## Selecting from crystals of three elements by Debye temperature

Which of 16 crystals of three elements has a Debye temperature of 300.09 K, within 20.00 K? We calculate the Debye temperature one candidate at a time with SevenNet-0 in SevenNet 0.13.0. The candidates and their known mean atomic masses:

\begin{tabular}{lrr}
\hline
candidate & structure & mean atomic mass (u) \\
\hline
TiSiC2 & Cm & 25.0 \\
WMo2Si6 & C222 & 60.5 \\
Mg6InSn & P4/mmm & 47.4 \\
CrMoN2 & R-3m & 44.0 \\
ScInO3 & R-3c & 41.6 \\
YTlO3 & R32 & 68.3 \\
Cu5Au5Sn2 & P2 & 128.3 \\
W2MoSi6 & Immm & 70.2 \\
LiZnF3 & Pnma & 25.9 \\
Si2GeO6 & Cm & 25.0 \\
Ag2SiF6 & Fm-3m & 39.8 \\
Gd2TiN3 & Immm & 67.4 \\
TiV3O8 & P2/m & 27.4 \\
BeCu3S4 & P-43m & 41.0 \\
CuBiTe2 & R-3m & 131.9 \\
HfMoN2 & P-3m1 & 75.6 \\
\hline
\end{tabular}

We let earlier results guide the choice: for crystals of three elements, the Debye temperature is mostly lower where the mean atomic mass is higher. The first candidate is Mg6InSn, and its Debye temperature comes out as 169.48 K. The result falls short of the target. Next comes TiSiC2, whose mean atomic mass is lower at 25.0 u, and it yields 611.80 K. A linear estimate from the last two results suggests a mean atomic mass of roughly 40.8 u. The closest remaining candidate is BeCu3S4 (41.0 u), which yields 296.89 K. The result satisfies the target 300.09 K, so the search ends here. It takes three runs.